On the pressure required for a chosen volume per atom in AlIr (CsCl type)

For AlIr (CsCl type), the volume per atom is to be brought to 13.465 Å³, within 0.020 Å³, by varying the pressure. Calculations with PET-MAD-S 1.6 in UPET supply the values. Calculations are available only at 0, 2, 4, 6 and 8 GPa.

At 8 GPa, the starting point, the result is 12.982 Å³. It is established that pressure lowers the volume per atom. With the value so far too low, the search continues at 4 GPa. The result is 13.213 Å³. The last two runs, joined by a straight line, meet the target near −0.4 GPa. Of the available settings, 0 GPa is closest. It gives 13.470 Å³. The result of 13.470 Å³ at 0 GPa lies within the tolerance. The search ends after three runs.

The table gives every run in order of execution.

```
pressure (GPa)  volume per atom (Å³)
8                             12.982
4                             13.213
0                             13.470
```